Among 13 crystals that contain gallium, the search looks for a density of 3.0 g/cm³, within 0.2 g/cm³. Each candidate is calculated in turn with PBEsol in VASP 6.6.1. The table gives the known mean atomic mass for every candidate.

```
candidate    structure  mean atomic mass (u)
Ti3Ga         P6_3/mmc                 53.33
Al3Ga2P5         I-4m2                 37.53
YSc2GaN4          C2/m                 38.07
GaIn3Bi4         P-43m                156.26
NbGaN2            P3m1                 47.66
La2GaRuO6         I4/m                 54.46
GaIn3H12          R-3m                 26.64
GaNi2         P6_3/mmc                 62.37
GaCu5Hg2          Fmmm                 98.58
Ga3AsP2O12          C2                 29.89
AlGa3In2P6        P3m1                 54.30
AlGaIn3As4P         Cm                 77.18
LaGaInNi          Cmmm                 95.54
```

Guide for crystals that contain gallium, from earlier results: a higher mean atomic mass mostly comes with a higher density.

1. Calculated first, GaIn3Bi4 has a density of 7.1 g/cm³.
2. Above the target. A lower mean atomic mass is tried with GaCu5Hg2 (98.58 u), which gives 11.7 g/cm³.
3. Against the rule of thumb, GaCu5Hg2 moved the result away from the target, so mean atomic mass alone does not decide. The search continues. Next, GaIn3H12, picked for its lower mean atomic mass of 26.64 u because the last value was too high. It returns 2.8 g/cm³.

This crystal is the one looked for, found after three runs.